Which pressure brings the density of SiO2 (I4/mmm) to 1.977 g/cm³, give or take 0.009 g/cm³? Runs with rigid-ion Morse in LAMMPS settle it. The available runs cover 0, 3, 6, 9 and 12 GPa and nothing in between.

At 3 GPa, the first calculation yields 1.931 g/cm³.

It is known that pressure raises the density. With the current value too low, the search moves to 6 GPa and obtains 1.976 g/cm³.

This result falls inside the tolerance, and the search stops here.